**Picking one of the crystals of space group Fd-3m that contain nitrogen by its mean nearest-neighbour distance**

The goal is a mean nearest-neighbour distance of 2.129 Å, within 0.010 Å. The candidates are 9 crystals of space group Fd-3m that contain nitrogen. We compute them one by one using PET-OMAD-S in UPET.

We do know the mean atomic mass of every candidate. The table lists it:

```
candidate  mean atomic mass (u)
Sn3N4                      58.9
Zr2CN                      52.1
Ge3N4                      39.1
Zr3N4                      47.1
CsW2N6                     65.0
Si3N4                      20.0
Nb2CN                      53.0
ScGaN2                     35.7
Ni3N4                      33.2
```

Here is a rule of thumb for crystals of space group Fd-3m that contain nitrogen. When the mean atomic mass is higher, the mean nearest-neighbour distance is mostly larger, too. Earlier results support this, and we use it to choose. First up is Ni3N4, which gives 1.841 Å. The value is below the target. Next comes a crystal with a higher mean atomic mass: Sn3N4, at 58.9 u. Its result is 2.122 Å. That result falls inside the tolerance. The search ends here with this crystal, after two runs.